The aim was to find the shear strain between [11-20] and [1-100] at which the band gap of SnSe2 (CdI2 type) reached 0.745 eV, within 0.010 eV. Each run was an rMS-RPBEl calculation in VASP. Before these calculations, all structures were relaxed with HSE06+D3. No runs were possible at settings other than 0, +1.5, +3 and +4.5 %.

A first run was made at 0 %, giving 0.930 eV. The value from the first run, made at the edge of the available settings, was too high. This left settings on one side only. +3 % came next and gave 0.750 eV. The result matched the target of 0.745 eV within the tolerance, and no further runs were made.